To determine at which strain along [001] under uniaxial stress the uniaxial stress of SiO2 (I-42d) comes to 0.44 GPa (within 0.09 GPa), we performed a series of Vashishta calculations with LAMMPS. Runs can be carried out only at -2, -1, +1 and +2 %, with no intermediate settings.

At −1 %, the initial run returns −0.46 GPa.

With the current value too low, the choice of the next setting follows from the fact that more stretching needs more tensile stress. Accordingly, +1 % is calculated next and yields 0.47 GPa.

The value is within the tolerance, which ends the search.

Interpolation between the runs places the setting for exactly 0.44 GPa at roughly +0.94 %.